The task is to find, among 12 crystals of space group P4mm, a crystal with a transverse speed of sound of 3.696 km/s. The tolerance is 0.040 km/s. The calculations use PBEsol in the unnamed code, one candidate at a time.

Before the search, the mean atomic mass is known for all candidates. Here are the values.

| candidate | mean atomic mass (u) |
|---|---|
| HfTaNb2N4 | 75 |
| AlCuIrRu | 96 |
| AlRhRuW | 104 |
| Al3CoNiRh | 50 |
| TiTaRe2 | 150 |
| Al3NiRhRu | 57 |
| ScTaMnCo | 85 |
| TiNbAlW | 88 |
| ZrTi2NbN4 | 42 |
| ZrTaNb2N4 | 64 |
| TiCuRuW | 99 |
| TiTaNb2N4 | 59 |

Earlier results for crystals of space group P4mm help here. In them, mean atomic mass and transverse speed of sound mostly move in opposite directions. The choice of candidate follows from this. First, HfTaNb2N4 is calculated. Its transverse speed of sound is 3.481 km/s. The value is too low. We therefore choose a crystal with a lower mean atomic mass. That crystal is ZrTaNb2N4, with 64 u. It gives 3.678 km/s. This is within the tolerance of the target. This crystal is the one we were looking for.